### Longitudinal speed of sound among crystals that contain copper

We search 13 crystals that contain copper for a longitudinal speed of sound of 4.9 km/s, within 0.1 km/s, calculating one candidate at a time with PET-OMat-S in UPET 0.3.1.

Values of the volume per atom for all candidates were available from earlier calculations and are collected below.

```
candidate,structure,volume per atom (Å³)
InTlCu2Se4,I-4,25.97
Co4Cu5Pt3,Pmm2,12.73
Mn2In8CuAu,P422,20.75
CoCu2RhIr2,Pmm2,13.08
Sc2CuAg,Heusler,18.82
CoNi2Cu4Ir,Pm,11.88
FeCuSbAs,P3m1,16.89
NbAlNiCu,P4mm,13.61
CdCuO2,P-4m2,12.40
InNi2Cu,I4/mmm,13.29
Cu2NCl,P3m1,14.85
Al4CuRu,P4/mmm,16.64
NiCuTeSe,R3m,17.85
```

Earlier results for crystals that contain copper show that those with a larger volume per atom mostly have a lower longitudinal speed of sound. This trend guides the choice of candidates.

1. We start with Cu2NCl, which gives 4.2 km/s.
2. The value is too low, so we turn to CoNi2Cu4Ir, whose volume per atom is smaller at 11.88 Å³. Its result is 4.9 km/s.

This crystal satisfies the tolerance and is the one looked for, and the search concludes after two runs.